## Finding the pressure that gives Co4Si3Ge (R3) a desired volume per atom

The question here is at which pressure the volume per atom of Co4Si3Ge (R3) reaches 11.15 Å³, within 0.01 Å³. Calculations with PBE in CP2K are used to answer it. Calculations are available only at the following settings: 0, 1.5, 3 and 4.5 GPa.

The search opens with a run at 0 GPa, which gives 11.31 Å³. With the result too high, we can rely on a simple physical fact: pressure lowers the volume per atom. The setting that this suggests next is 1.5 GPa, and it gives 11.23 Å³. Drawing a straight line through the two most recent results, the target lies at roughly 3.0 GPa. At the nearest setting, 3 GPa, the result is 11.15 Å³. With that, the target is met within the tolerance, and the search ends.

It is useful to see these runs side by side, so the table below repeats each of them in the order in which it was made.

\begin{tabular}{lr}
\hline
pressure (GPa) & volume per atom (Å³) \\
\hline
0 & 11.31 \\
1.5 & 11.23 \\
3 & 11.15 \\
\hline
\end{tabular}